Using UPET and PET-OMat-S, the shear modulus of 8 crystals that contain germanium is calculated candidate by candidate until one reaches 86.5 GPa within 2.0 GPa. The mean nearest-neighbour distance of each candidate is known from earlier calculations and is listed in the table below.

| candidate | mean nearest-neighbour distance (Å) |
|---|---|
| Zn2GeSnN4 (Pc) | 1.969 |
| Mn2AlCo4Ge (P4/mmm) | 2.470 |
| Pd3Ge (Cu3Au type) | 2.779 |
| Cd2GePbO6 (R3) | 2.032 |
| FeCoRuGe (F-43m) | 2.550 |
| Si2GeC3 (I-4m2) | 1.914 |
| Ge2Pb3C (I-4m2) | 2.589 |
| Co3W3SiGe2 (P-62m) | 2.399 |

For crystals that contain germanium, a larger mean nearest-neighbour distance mostly goes with a lower shear modulus, as earlier results show. We use this to choose.

A first calculation on Cd2GePbO6 returns 60.3 GPa.

As the value falls short of the target, the next candidate should have a smaller mean nearest-neighbour distance. This is Si2GeC3, at 1.914 Å, which gives 165.9 GPa.

Drawing a straight line through the last two points suggests a mean nearest-neighbour distance of roughly 2.003 Å. We take Zn2GeSnN4, with 1.969 Å, and obtain 76.8 GPa.

Here the search ends without a result. By the rule that guided it and the outcome of the three runs, the wanted mean nearest-neighbour distance lies between 1.914 Å and 1.969 Å. Since none of the untried candidates falls in that interval, there is nothing left to compute. The closest value obtained was 76.8 GPa, for Zn2GeSnN4.